Which of 8 crystals of space group P3m1 that contain sulfur has an elastic constant C11 of 89.4 GPa, within 2.0 GPa? The elastic constant C11 is calculated with PBEsol in Quantum ESPRESSO, one candidate at a time.

Values of the formation energy for all candidates, known from earlier calculations, are given here.

| candidate | formation energy (eV/atom) |
|---|---|
| Zn3HgSeS3 | −0.59 |
| Cd2HgTeS2 | −0.37 |
| Hg6Te3Se2S | −0.12 |
| AlAgS2 | −0.74 |
| Zn6Te3Se2S | −0.50 |
| Cd6Te3Se2S | −0.44 |
| Cd2HgS3 | −0.48 |
| Zn2HgS3 | −0.58 |

Earlier data on crystals of space group P3m1 that contain sulfur show a tendency that helps here. Those with a higher formation energy mostly have a lower elastic constant C11, and the next candidate is chosen accordingly.

The first calculation, for AlAgS2, gives an elastic constant C11 of 134.9 GPa.

Since the result lies above the target, we turn to a crystal with a higher formation energy. This is Cd2HgTeS2, at −0.37 eV/atom, and it gives 75.7 GPa.

The last two points, on a straight line, reach the target at a formation energy near −0.46 eV/atom. The nearest candidate still untried is Cd2HgS3 (−0.48 eV/atom), which gives 89.9 GPa.

The search ends with Cd2HgS3, whose value of 89.9 GPa meets the target of 89.4 GPa. It took three runs.